Which of the 12 crystals of space group I4_1md has a minimum direct gap of 2.099 eV, within 0.080 eV, is found by calculating candidates in turn with PBEsol in GPAW. Previous calculations provide the mean nearest-neighbour distance of all candidates. They are collected in the following table.

| candidate | mean nearest-neighbour distance (Å) |
|---|---|
| Ga2TeS2 | 2.36 |
| PdF4 | 1.89 |
| Al2TeS2 | 2.34 |
| SnSiO4 | 1.82 |
| In2TeS2 | 2.52 |
| ScTaO4 | 1.98 |
| B2TeS2 | 1.99 |
| TaAlO4 | 1.91 |
| Sb2TeS2 | 2.58 |
| SnSeS | 2.62 |
| PtH4 | 1.61 |
| HfTiO4 | 1.97 |

The choice is guided by earlier results for crystals of space group I4_1md: in these, a larger mean nearest-neighbour distance mostly comes with a smaller minimum direct gap. The search begins with Sb2TeS2, which gives 1.071 eV. Too low, so a smaller mean nearest-neighbour distance is chosen: Al2TeS2, at 2.34 Å. Result: 2.621 eV. The linear estimate from the last two results is a mean nearest-neighbour distance of about 2.42 Å. The closest remaining candidate is Ga2TeS2, at 2.36 Å, which gives 2.126 eV. The tolerance is met, and the search ends with this crystal.